# On the biaxial strain in the (001) plane required for a given minimum direct gap of SrCl2 (fluorite)

The question considered here is which biaxial strain in the (001) plane gives SrCl2 (fluorite) a minimum direct gap of 5.34 eV, to within 0.03 eV. It is answered with LDA calculations carried out in SIESTA. The set of settings at which calculations were possible is limited to 0, +1, +2 and +3 %.

The search begins at 0 %, where the value obtained is 5.72 eV. A value that is too high at an extreme setting leaves only one direction open. Accordingly, +1 % was examined next, and it gave 5.54 eV. A straight line through the preceding two runs meets the target at approximately +2.1 %. Since +2 % is the nearest setting available, the calculation is made there, giving 5.35 eV. This lies within the tolerance around the target of 5.34 eV, and the search ends after three runs.

For reference, the table below lists every run discussed so far, arranged in the order of execution.

| strain (%) | minimum direct gap (eV) |
|---|---|
| 0 | 5.72 |
| 1 | 5.54 |
| 2 | 5.35 |